We search among 13 crystals that contain tantalum for one with a density of 7.8 g/cm³ within 0.3 g/cm³, computing one candidate after the other with PET-OMat-S in UPET.

The candidates and their known mean atomic masses:

| candidate | structure | mean atomic mass (u) |
|---|---|---|
| Ta2Nb3N5 | R-3m | 71.1 |
| TaNb2N3 | P2_1/m | 68.1 |
| TaNb2B2 | P4/mbm | 77.7 |
| TiTaO4 | I4_1md | 48.8 |
| TiTa2VB4 | P2/m | 63.0 |
| Ta3NbB4 | Pm-3m | 84.9 |
| Ta2RuW | P4/mmm | 161.7 |
| TaNbAsP | Pmm2 | 94.9 |
| TiTa | P-3m1 | 114.4 |
| TaN | NiAs type | 97.5 |
| TiTaSi3Ge | C222 | 64.3 |
| Ta2FeO6 | P4_2/mnm | 57.1 |
| TaAs | I4_1md | 127.9 |

Among crystals that contain tantalum, a higher mean atomic mass mostly goes with a higher density, according to earlier results. This guides our choice of candidates.

TaNbAsP comes first. Its density is 9.3 g/cm³. We need a lower mean atomic mass and take Ta2Nb3N5, with 71.1 u. It returns 10.7 g/cm³. The result for Ta2Nb3N5 moves away from the target, against the rule of thumb, so the mean atomic mass is not all that counts. The search continues. Since the value is too high, we choose TiTaO4, with a lower mean atomic mass of 48.8 u, and obtain 7.0 g/cm³. A linear estimate from the last two results suggests a mean atomic mass of roughly 53.6 u. The closest remaining candidate is Ta2FeO6 (57.1 u), which yields 7.9 g/cm³. This meets the target 7.8 g/cm³, so this crystal is the one we look for. The search ends after four runs.